I ask which of 13 crystals of four elements has a maximum zone-centre phonon frequency without LO shift of 381.4 cm⁻¹, within 30.0 cm⁻¹, and calculate the maximum zone-centre phonon frequency without LO shift for one candidate at a time with PBE+D3(BJ) in the unnamed code. I list the bulk modulus of each candidate as found in earlier calculations.

```
candidate    structure  bulk modulus (GPa)
TiPtSe2S2           Pm               46.16
LaBiI2O2          P4mm               33.00
BiAsTe2Se          R3m               41.54
SiGe5AsP5           Cm               42.68
PtSnSe2S2         P2/m               42.86
ReW2MoS8          Pmm2               58.39
Ga3InTeSe3        P3m1               28.34
GaBAsN           P-6m2               73.12
ZrPtSe2S2        P-3m1               45.53
WMoTe2S2         P-6m2               56.90
Sc2Sb2Te3S3       C2/m               34.29
AlBAsN           P-6m2               79.03
In3TeSeS            Cm               22.98
```

For crystals of four elements, earlier results show that a higher maximum zone-centre phonon frequency without LO shift mostly comes with a higher bulk modulus. This guides my choice among the candidates.

For In3TeSeS, the first candidate, the result is 281.2 cm⁻¹.

That is too low, so I turn to a crystal with a higher bulk modulus: Ga3InTeSe3, whose bulk modulus is 28.34 GPa. It gives 289.3 cm⁻¹.

Too low. I therefore pick Sc2Sb2Te3S3, whose bulk modulus is higher at 34.29 GPa, and obtain 285.6 cm⁻¹.

Contrary to the rule of thumb, Sc2Sb2Te3S3 lands further from the target. The bulk modulus evidently does not decide everything, and the search goes on. To bring the value up I take BiAsTe2Se, whose bulk modulus of 41.54 GPa is higher. It yields 190.9 cm⁻¹.

The result for BiAsTe2Se moved away from the target, against the rule of thumb, so bulk modulus is not all that counts. I continue the search. Since the result lies below the target, I choose a candidate with a higher bulk modulus. It is WMoTe2S2 (56.90 GPa), and the result is 404.1 cm⁻¹.

So this is the crystal the search was meant to find.